Finding a crystal with a set effective electron mass among crystals of three elements

The task is to find which of 17 crystals of three elements has an effective electron mass of 3.00 mₑ, within 0.07 mₑ. The effective electron mass is calculated one candidate at a time with PBEsol in GPAW.

Previous calculations provide the band gap of all candidates, as follows:

| candidate | structure | band gap (eV) |
|---|---|---|
| Mg3SbP | P3m1 | 0.641 |
| Cd8Se7S | Pm | 0.554 |
| Na6SeS2 | I4/mmm | 2.224 |
| CdPb3F8 | Pm-3m | 4.101 |
| MnCO3 | R-3c | 2.080 |
| Ba2Nb2O7 | Cmc2_1 | 2.617 |
| Ge2CO6 | C2 | 3.719 |
| MgZn5O6 | Cm | 1.048 |
| RbCaBr3 | cubic perovskite | 4.040 |
| KInS2 | I-42d | 1.900 |
| Cs3ZnCl5 | I4/mcm | 4.374 |
| LaBN2 | P-1 | 2.075 |
| Li2CuSb | F-43m | 0.473 |
| Rb2Pd3Te4 | Fddd | 0.406 |
| WPbO4 | P2_13 | 4.409 |
| CsPt2S3 | R-3m | 1.250 |
| SnSiO4 | Ima2 | 2.504 |

For crystals of three elements, earlier results suggest a trend: the band gap and the effective electron mass tend to rise together, so those with a larger band gap mostly have a larger effective electron mass. This guides which one to pick. Starting with CsPt2S3, the calculated effective electron mass is 0.50 mₑ. That is too low, so the next candidate should have a larger band gap: WPbO4, with a band gap of 4.409 eV. It gives 3.00 mₑ. That is close enough to 3.00 mₑ, so the search stops with this crystal.